**Finding the biaxial strain in the (0001) plane at which Be (hcp) reaches a target mean nearest-neighbour distance**

To find the biaxial strain in the (0001) plane at which the mean nearest-neighbour distance of Be (hcp) is 2.209 Å, within 0.001 Å, I ran a series of calculations with PET-OMAD-S in UPET. Bear in mind that the calculations can be set up at -0.8, 0, +0.8 and +1.6 % and at no other settings.

The first setting was 0 %, with a result of 2.202 Å. Since the value was too low and stretching a crystal usually moves its atoms apart, the sensible next step was +1.6 %. It gave 2.209 Å. Since this lies within the tolerance, the search was complete after two runs.